**Finding the biaxial strain in the (010) plane that gives Ti4NbN5 (C2/m) a target density**

We want to find the biaxial strain in the (010) plane at which Ti4NbN5 (C2/m) has a density of 5.84 g/cm³, to within 0.01 g/cm³, using SevenNet-l3i5 in SevenNet 0.13.0. Runs are only possible at the following settings: -1, 0, +1 and +2 %.

Starting from 0 %, the result is 5.96 g/cm³.

Our current value is too high. Physics points the way here: stretching a crystal usually lowers its density. Following that, we moved to +1 % and obtained 5.90 g/cm³.

Drawing a straight line through the last two results puts the target near +2.0 %, so we run at +2 %, the closest setting available, and get 5.83 g/cm³.

That is close enough to the target of 5.84 g/cm³, and no further runs are needed.